Calculations with mBJ in VASP 6.6.1, made for one candidate at a time, are used to identify which of 10 crystals that contain rubidium has an effective hole mass of 1.0 mₑ, within 0.1 mₑ. For the relaxation of the structures, which was done first, PBE was used.

Known from earlier calculations, the band gap of the candidates is as follows.

```
candidate           band gap (eV)
RbHf2AlS4O2 (Cmmm)           1.43
RbMg2BO3F2 (R32)             8.34
RbLiTa2O6 (R3m)              3.93
RbCd2AsS (I-4m2)             0.84
RbBiO2 (R-3m)                1.79
RbCd2AsSe (I-4m2)            0.50
RbBe2BO3F2 (R32)             9.78
RbCd2BO3F2 (R32)             5.29
RbZn2BO3F2 (R32)             6.41
RbHf2AlO6 (P4/mmm)           4.75
```

Previous results show a trend within crystals that contain rubidium: a larger band gap mostly goes with a larger effective hole mass. The search uses this to choose. First in line is RbBe2BO3F2. Its calculated effective hole mass is 3.6 mₑ. Since the result exceeds the target, the next candidate is RbLiTa2O6, with a smaller band gap of 3.93 eV. Its result is 1.9 mₑ. According to a linear estimate from the last two results, the target corresponds to a band gap of about 0.83 eV. The nearest remaining candidate is RbCd2AsS, at 0.84 eV, which yields 0.3 mₑ. The last two results, on a straight line, point to a band gap near 2.19 eV. Among the candidates not yet calculated, RbBiO2 (1.79 eV) lies nearest and gives 2.1 mₑ. Joining the last two results by a straight line gives a band gap of roughly 1.21 eV for the target. With a band gap of 1.43 eV, RbHf2AlS4O2 is the closest of those left, and its result is 0.9 mₑ. This crystal is therefore the one sought, and the search ends.